## Screening crystals of space group I-4m2 that contain carbon by bulk modulus

Using MACE with MACE-MPA-0, we calculate the bulk modulus of 11 crystals of space group I-4m2 that contain carbon, one at a time, looking for a value of 134.1 GPa within 5.0 GPa. From previous calculations we already know the formation energy of each candidate. These values are collected in the following table.

| candidate | formation energy (eV/atom) |
|---|---|
| Hf2Ti2CN | -0.9515 |
| HfSi4Ge2C3 | 0.1136 |
| TiNbCN | -1.1000 |
| Si9C | 0.1537 |
| Ti2Mo2CN | -0.5695 |
| Si3GeC2 | 0.0429 |
| Hf4CN | -0.9659 |
| Si4SnC5 | -0.0361 |
| Si5GeC4 | -0.0833 |
| Ta2Mo2CN | -0.3920 |
| Si8Ge3C5 | 0.2235 |

In earlier results for crystals of space group I-4m2 that contain carbon, crystals with a higher formation energy have usually had a lower bulk modulus. The search makes use of this trend.

The search begins with Hf4CN, for which the result is 170.3 GPa.

The result is above the target, so we move to a crystal with a higher formation energy. We choose Ta2Mo2CN (-0.3920 eV/atom), which gives 222.8 GPa.

The rule of thumb fails here: Ta2Mo2CN lies further from the target than before. The formation energy is not all that counts, and the search continues. Since the value is too high, we try Si8Ge3C5, whose formation energy is higher at 0.2235 eV/atom. The result is 133.0 GPa.

This is the crystal we were looking for, so the search stops here.